**A target transverse speed of sound among crystals of space group Pm-3m**

One candidate at a time, PBE calculations in SIESTA give the transverse speed of sound of 10 crystals of space group Pm-3m, until one reaches 2.738 km/s within 0.070 km/s.

For each candidate, the mean nearest-neighbour distance is already known from earlier calculations:

| candidate | mean nearest-neighbour distance (Å) |
|---|---|
| Mg3GaAs | 2.73 |
| Cu4Br3Cl | 2.69 |
| Sc3InN4 | 2.29 |
| Hf4C3N | 2.31 |
| Mg3GaN | 2.34 |
| RbK3H4 | 2.90 |
| Hf4CN3 | 2.29 |
| La3AlN | 2.77 |
| Mg3GaP | 2.66 |
| Sc3SnN | 2.42 |

The choice of candidate follows a trend from earlier results for crystals of space group Pm-3m: where the mean nearest-neighbour distance is larger, the transverse speed of sound is mostly lower.

Calculation of Hf4CN3 comes first and gives 3.658 km/s.

With the value too high, Sc3SnN follows, with a larger mean nearest-neighbour distance of 2.42 Å. It yields 3.905 km/s.

Against expectation, Sc3SnN moves the result away from the target. Since mean nearest-neighbour distance does not account for everything, the search proceeds. Since the value is above the target, a crystal with a larger mean nearest-neighbour distance is chosen next. This is Cu4Br3Cl, at 2.69 Å, and it gives 1.356 km/s.

The result is too low, so the next candidate has a smaller mean nearest-neighbour distance: Mg3GaP, with 2.66 Å. It gives 2.792 km/s.

That is within the tolerance, which ends the search with this crystal.